Matching a set mean nearest-neighbour distance within a group of crystals with the Heusler structure

Task: find which of 8 crystals with the Heusler structure has a mean nearest-neighbour distance of 2.534 Å within 0.020 Å, calculating the mean nearest-neighbour distance with PBE in VASP for one candidate at a time. Candidates with their known mean atomic mass:

```
candidate  mean atomic mass (u)
CaInAu2                     137
VAlFe2                       47
TiAgRu2                      89
MnAg2Sn                      97
MnGaNi2                      61
MnFe2Si                      49
MgNi2Sn                      65
V2FeSi                       46
```

Guide: for crystals with the Heusler structure, earlier results show a larger mean nearest-neighbour distance mostly where the mean atomic mass is higher.

The first candidate is CaInAu2, with a mean nearest-neighbour distance of 3.058 Å. Too high, hence MnGaNi2, with mean atomic mass 61 u, which is lower. It gives 2.514 Å. The result meets 2.534 Å within the tolerance, and this crystal is the one looked for.